## Finding the biaxial strain in the (001) plane at which Fe3Pd3Pt2 (P-4m2) reaches the wanted density

At which biaxial strain in the (001) plane does the density of Fe3Pd3Pt2 (P-4m2) come to 13.263 g/cm³, within 0.020 g/cm³? We answer this with PBEsol calculations in VASP. Only the settings 0, +1.5, +3 and +4.5 % are available for runs.

We start at +4.5 % and obtain 12.923 g/cm³. The value so far is too low. Since stretching a crystal usually lowers its density, the next run used +1.5 %, which gave 13.128 g/cm³. A straight line through the last two runs reaches the target at about -0.5 %. The nearest available setting, 0 %, gives 13.267 g/cm³. The target, 13.263 g/cm³, is met within tolerance. Search complete.